## Ag (bcc): determination of the pressure that yields a target change in volume per atom

This section describes a search for the pressure that brings the change in volume per atom of Ag (bcc) to -8.84 %, with a tolerance of 0.30 %. All runs use HSE06 in VASP. Runs are possible at the following settings only: 2.5, 5, 7.5 and 10 GPa.

A first calculation at 7.5 GPa yields -6.97 %.

The value obtained so far lies above the target. To determine the direction in which to proceed, a run at 5 GPa is added, and -4.97 % is obtained.

From a linear estimate based on the last two results, the target is expected near 9.8 GPa. The closest setting that can be used is 10 GPa, where -8.77 % is obtained.

This result is accepted as within the tolerance, and the search is concluded.